**Matching a target formation energy within a set of crystals of space group Pnma that contain boron**

Search among 8 crystals of space group Pnma that contain boron for a formation energy of -0.296 eV/atom, within 0.010 eV/atom. Method: SevenNet-0 in SevenNet 0.13.0, one candidate per run.

Candidates, with mean atomic mass as already known:

```
candidate	mean atomic mass (u)
Fe3B	45
CoWB	85
Ni3B	47
TiB	29
FeB	33
MnB	33
Pt3B	149
CoB	35
```

Guide for the choice: in earlier results on crystals of space group Pnma that contain boron, those with a higher mean atomic mass mostly had a higher formation energy.

Candidate 1, Ni3B: formation energy -0.284 eV/atom. Above target. Fe3B, whose mean atomic mass is lower at 45 u, gives -0.300 eV/atom. This meets the target. Result: Fe3B, -0.300 eV/atom, after two runs.